**Finding a crystal with the wanted ionisation energy among films that contain scandium**

Goal: find which of 8 films that contain scandium comes to an ionisation energy of 5.64 eV, within 0.10 eV. I ran PBE in SIESTA 5.4.2, one candidate after another. I used structures that had already been relaxed with LDA.

From earlier calculations I have the band gap for every candidate:

```
candidate        crystal structure    film  band gap (eV)
ScAlN2(11-20)                P-6m2   7.0 Å           1.26
ScZnAlO4(11-20)                R3m   8.0 Å           3.36
Sc2AlIn3N6(010)               C2/m   9.5 Å           0.69
Sc2InN3(11-20)                P3m1   5.2 Å           1.05
ScInN2(110)                 P4/mmm   9.0 Å           0.26
ScInCdO4(11-20)                R3m   8.5 Å           1.70
ScAlO3(11-20)                  R3c  10.1 Å           3.98
Cs2NaScF6(110)               Fm-3m  12.1 Å           6.41
```

I chose the next candidate using a trend from earlier results for films that contain scandium: where the band gap is larger, the ionisation energy is mostly higher as well. I began with ScInN2(110) and got 3.63 eV. Since the result is below the target, I picked ScZnAlO4(11-20), with a larger band gap of 3.36 eV. Its result is 5.66 eV. This is the crystal I was looking for, so the search ends here.